At which biaxial strain in the (0001) plane does the density of MoS2 (P6_3/mmc) come to 4.749 g/cm³? We accept results within 0.010 g/cm³. The calculations use vdW-DF-cx in SIESTA. The runs are limited to 0, +1.2, +2.4 and +3.6 %.

We begin with a run at 0 %. It gives 5.043 g/cm³. The value so far is too high. We know that stretching a crystal usually lowers its density. So the next run used +2.4 %. It gave 4.845 g/cm³. Fitting a straight line to the last two runs, we expect the target at about +3.6 %. We run at +3.6 %, as close as we can get. The result is 4.755 g/cm³. That is close enough to the target of 4.749 g/cm³. The search stops here.